Among 12 crystals with the zinc-blende structure, the one with a transverse speed of sound of 2.285 km/s, within 0.200 km/s, is sought. The transverse speed of sound is calculated with PBEsol+D3 in SIESTA for one candidate at a time.

Below, each candidate is listed with its volume per atom from earlier calculations.

| candidate | volume per atom (Å³) |
|---|---|
| GaAs | 22.69 |
| BP | 11.68 |
| AlP | 20.46 |
| GaN | 11.36 |
| InSb | 34.49 |
| AlN | 10.42 |
| InAs | 28.04 |
| GaP | 20.20 |
| GaSb | 28.58 |
| InP | 25.43 |
| ZnO | 11.70 |
| ZnS | 19.14 |

Among crystals with the zinc-blende structure, earlier results show that the transverse speed of sound is mostly lower where the volume per atom is larger. The candidates are chosen with this in mind.

A first calculation is made for GaAs, yielding 2.839 km/s. This result is above the target, so a crystal with a larger volume per atom is taken next: InP, whose volume per atom is 25.43 Å³. It gives 2.578 km/s. A linear estimate from the last two results places the target near a volume per atom of 28.51 Å³. The closest remaining candidate is GaSb, at 28.58 Å³, which yields 2.385 km/s. With this result inside the tolerance, the crystal is identified as the one sought, after three runs.